**Search over share of Na replaced by Li for a target density of Na2CO3 (C2/m)**

It is to be determined at which share of Na replaced by Li the density of Na2CO3 (C2/m) is 2.156 g/cm³, with a tolerance of 0.001 g/cm³. PBE calculations in the unnamed code are used for this. For this question, results can be obtained at 0, 25, 50 and 100 % only.

A first run was made at 25 %, giving 2.232 g/cm³. The result is too high. Since one run does not show which way to go, a second run was made at 0 %, giving 2.446 g/cm³. The next run was made on the other side, at 100 %, because the last step had gone the wrong way. It gave 2.156 g/cm³. The value is accepted, since it falls within the tolerance of the target. The search ends after three runs.

All completed runs are given in the following table, listed in the order in which they were made.

```
share replaced (%)	density (g/cm³)
25	2.232
0	2.446
100	2.156
```